11 crystals that contain mercury are candidates. Goal: Young's modulus 27.36 GPa within 1.00 GPa. The Young's modulus of each is computed in turn with PET-OMat-S in UPET.

For each candidate, the mean nearest-neighbour distance is already available from earlier calculations. Values are listed below.

| candidate | structure | mean nearest-neighbour distance (Å) |
|---|---|---|
| CdHgSeS | I-4m2 | 2.6173 |
| MgHgW2O8 | P2 | 1.9388 |
| Zn2Hg2SeS3 | P3m1 | 2.4448 |
| GaAgHg2Se3S | Cm | 2.4815 |
| Mn2HgTe3 | I-4m2 | 2.7684 |
| Zn2HgTe2Se | P3m1 | 2.6253 |
| Cd3HgSe2S2 | Pm | 2.6054 |
| Mg3HgTe2Se2 | Pmmm | 2.8559 |
| ZnCd2HgSe2S2 | Pm | 2.5251 |
| Mg3Hg3SeS5 | P3m1 | 2.5243 |
| Cd3Hg3SeS5 | Cm | 2.5904 |

The choice relies on earlier results for crystals that contain mercury: where the mean nearest-neighbour distance is larger, the Young's modulus is mostly lower.

The first candidate is Mg3Hg3SeS5, with a Young's modulus of 46.53 GPa. A candidate with a larger mean nearest-neighbour distance should bring the value down. The next one is Zn2HgTe2Se, whose mean nearest-neighbour distance is 2.6253 Å, and it gives 27.67 GPa. This crystal satisfies the search for 27.36 GPa. Total: two runs.